### Finding the thickness of a film with (11-20) faces that gives AlInP2 (P3m1) a chosen ionisation energy

This section searches for the thickness of a film with (11-20) faces that gives AlInP2 (P3m1) an ionisation energy of 5.255 eV, within 0.020 eV, using PBEsol in the unnamed plane-wave code. The workflow can run calculations only at 6, 10, 14 and 18 Å.

Our first setting is 14 Å. The result is 5.336 eV. The value is too high. With only one run we cannot tell the direction, so we try 6 Å next and get 5.607 eV.

That moved us away from the target. We turn around and try 18 Å, which gives 5.263 eV. Since this is close enough to 5.255 eV, within the tolerance, no further runs are needed. The search took three runs in total.